The aim is to find the pressure at which SiGe3O8 (Immm) has a band gap of 2.32 eV (within 0.01 eV), using PBEsol calculations carried out with GPAW 26.7.0. Runs are restricted to 0, 1.5, 3, 4.5 and 6 GPa.

A value of 2.54 eV is obtained in the first run, at 6 GPa. At the outermost setting the value already exceeded the target, which leaves settings on one side only. Of these, 4.5 GPa is run next, with a result of 2.46 eV.

The linear estimate based on the last two runs is about 1.9 GPa. Running at the nearest available setting, 1.5 GPa, yields 2.32 eV. Since this is within the tolerance, no further runs are needed, and the search is complete after three runs.